We look for a crystal among 9 crystals that contain potassium with a band gap of 2.124 eV, to within 0.090 eV. Each run covers one candidate, with PBEsol in SIESTA. Structures come from an earlier relaxation with r2SCAN. The mean atomic mass is available for all candidates:

| candidate | mean atomic mass (u) |
|---|---|
| KMgNiIO6 (P312) | 34 |
| KLaTi2O6 (P4/mmm) | 37 |
| KLiNb2O6 (C2) | 33 |
| K3Ag3As2 (R-3m) | 74 |
| KLaZr2O6 (P4/mmm) | 46 |
| KHf2BiO6 (P4/mmm) | 70 |
| KLaHf2O6 (Amm2) | 63 |
| KLaHf2O6 (P4/mmm) | 63 |
| K3SiF7 (P4/mbm) | 25 |

Earlier results for crystals that contain potassium show that those with a higher mean atomic mass mostly have a smaller band gap. This guides the choice.

The first candidate is KLaHf2O6 (P4/mmm), with a band gap of 3.346 eV. Above target. The next candidate, K3Ag3As2, has a higher mean atomic mass of 74 u and gives 1.153 eV. The last two results, joined by a straight line, point to a mean atomic mass near 69 u. Among those left, KHf2BiO6 at 70 u is closest, and it gives 2.085 eV. This crystal is therefore the one looked for. Search complete after three runs.